The question here is which thickness of a hydrogen-capped film with (0001) faces gives Ge (P6_3/mmc) an electron affinity of 4.23 eV, within 0.01 eV. I calculated it with rSCAN in VASP. Before these calculations, the structures had been relaxed with PBE. The only settings available for runs are 6.7, 10, 13.4 and 16.7 Å.

I started at 16.7 Å, which gives 4.31 eV.

Since the starting setting was already an extreme one and the result was too high, I could only move in one direction. The next run, with 10 Å, gives 4.23 eV. That is within the tolerance, so the search ends here.